## Locating the pressure that gives TiSiC2 (P6_3mc) a chosen mean nearest-neighbour distance

The aim is to find the pressure at which the mean nearest-neighbour distance of TiSiC2 (P6_3mc) reaches 1.898 Å, to within 0.002 Å. Calculations with PBEsol in SIESTA 5.4.2 are used for this. The choice of setting is confined to 0, 4, 8 and 12 GPa.

Starting at 0 GPa gives 1.922 Å. 8 GPa is chosen next because the value is too high and pressure usually brings the atoms closer together. It gives 1.898 Å. The result is close enough to the target, and no further runs are needed.